For LaPd3B (Pm-3m), we look for the pressure that brings the volume per atom to 15.1 Å³, within 0.1 Å³. The runs are done with PET-MAD-S 1.6 in UPET 0.3.1. Runs can only be done at 0, 4, 8 and 16 GPa. Nothing in between is available.

The search begins at 0 GPa, with a result of 16.9 Å³. We know that pressure lowers the volume per atom. With the value so far too high, the next setting to try is 8 GPa. It gives 15.9 Å³.

From a linear estimate through the last two points, the target lies near 14.4 GPa. The closest available setting, 16 GPa, yields 15.1 Å³. This lies within the tolerance, and the search ends.